How to search crystals of space group Pmmm for a target longitudinal speed of sound

We have 11 crystals of space group Pmmm, and we want to find one with a longitudinal speed of sound of 4.78 km/s, within 0.10 km/s. The longitudinal speed of sound is calculated with PET-OMat-S in UPET, one candidate at a time.

The table below lists the mean nearest-neighbour distance of each candidate, known from earlier calculations.

| candidate | mean nearest-neighbour distance (Å) |
|---|---|
| HfNb2VO8 | 2.04 |
| ZrTiTa2Si4 | 2.61 |
| MnFe3Pd2Pt2 | 2.65 |
| LiLaVAs2 | 2.71 |
| LiLaCdAs2 | 2.82 |
| NbV3Si4 | 2.53 |
| FeCo2Pd | 2.49 |
| MnFe2Ni5Ir4 | 2.56 |
| TiAlCoW | 2.61 |
| TiAlCoAg | 2.61 |
| TaNbAl12W2 | 2.71 |

Let us use what is already known about crystals of space group Pmmm. For these crystals, earlier results show that a larger mean nearest-neighbour distance mostly comes with a lower longitudinal speed of sound, and this helps us decide which candidate to try. Our first choice is MnFe3Pd2Pt2, and the calculation gives 3.96 km/s. Since the value is too low, a crystal with a smaller mean nearest-neighbour distance is chosen next. This is FeCo2Pd, with 2.49 Å, and it gives 4.79 km/s. That is within the tolerance, which means we have found the crystal we wanted.